## Finding a crystal with a given ionisation energy among single layers

Among 9 single layers, we looked for one with an ionisation energy of 8.09 eV, allowing 0.10 eV, and evaluated the candidates one by one with HSE06@PBE in GPAW. The crystal structures had been relaxed beforehand with PBEsol.

From earlier calculations, the candidates have the following values of band gap.

| candidate | band gap (eV) |
|---|---|
| GaN | 3.6 |
| NbAgCl6 | 3.0 |
| MgBr2 | 6.1 |
| BiSb3TeSe5 | 1.0 |
| AlN | 4.1 |
| Sb2SeS2 | 1.4 |
| Zr3Se4S2 | 1.5 |
| BiClO | 3.8 |
| BN | 5.6 |

The choice is guided by earlier results for single layers, in which a larger band gap mostly came with a higher ionisation energy. Starting with GaN, we obtain 6.20 eV. Too low, so a larger band gap was needed next. MgBr2, with a band gap of 6.1 eV, yields 8.13 eV. That is close enough to the target, 8.09 eV, and the search ends with this crystal after two runs.